The aim is to find the pressure at which Mg2ZnSnO4 (I4mm) has a mean nearest-neighbour distance of 2.054 Å, within 0.001 Å. The mean nearest-neighbour distance is calculated with PBEsol in Quantum ESPRESSO. Calculations are available only at 0, 2, 4 and 6 GPa.

At 0 GPa, the first run yields 2.072 Å. Given that pressure usually brings the atoms closer together and that the present value is too high, the next run uses 4 GPa. Its result is 2.060 Å. From a linear estimate through the last two points, the target lies at about 6.0 GPa. The run at the nearest available setting, 6 GPa, gives 2.054 Å. This meets the target of 2.054 Å within the tolerance, and no further runs are needed.